Our aim is to tune the strain along [010] under uniaxial stress until the density of NaY2ScS4 (C2/m) equals 3.792 g/cm³ within 0.005 g/cm³, with every step computed using PBE in the unnamed plane-wave code. A run is possible at each of -3, -1.5, 0, +1.5 and +3 %, and these are the only settings we can use.

The search opens with a run at 0 %, and the result is 3.780 g/cm³.

The result up to this point is too low. It is known that stretching a crystal usually lowers its density, so the setting has to be shifted accordingly, and with −1.5 % the calculation gives 3.806 g/cm³.

No available setting reaches the target. The two neighbouring settings −1.5 % and 0 % bracket 3.792 g/cm³, yet both results miss it by more than the tolerance. Of these, 0 % comes closest with 3.780 g/cm³, and a linear interpolation places the target at about −0.7 %.